To find which of 11 crystals of space group I-4 has a minimum direct gap of 3.20 eV, within 0.10 eV, we run LDA calculations in CP2K on one candidate at a time.

Here is the mean nearest-neighbour distance of each candidate, as found in earlier calculations.

| candidate | mean nearest-neighbour distance (Å) |
|---|---|
| AlGaCu2S4 | 2.2544 |
| AlGaAg2Se4 | 2.4392 |
| ZnGa2Te4 | 2.6195 |
| AlGaCu2Se4 | 2.3805 |
| Si2Ge4SnPb | 2.4411 |
| Zn2GaPN4 | 1.7755 |
| AlGaCu2Te4 | 2.5598 |
| Si9Ge | 2.3367 |
| MgAlGaSe4 | 2.4170 |
| AlNO4 | 1.4298 |
| AlGaAg2S4 | 2.3080 |

In earlier results for crystals of space group I-4, the minimum direct gap mostly falls as the mean nearest-neighbour distance rises, so a larger mean nearest-neighbour distance points to a smaller minimum direct gap. This guides our choice. The first candidate is AlGaCu2S4, with a minimum direct gap of 1.25 eV. The result is below the target, so we move to a smaller mean nearest-neighbour distance. The crystal Zn2GaPN4, at 1.7755 Å, gives 3.19 eV. That matches 3.20 eV closely enough, and we have found our crystal.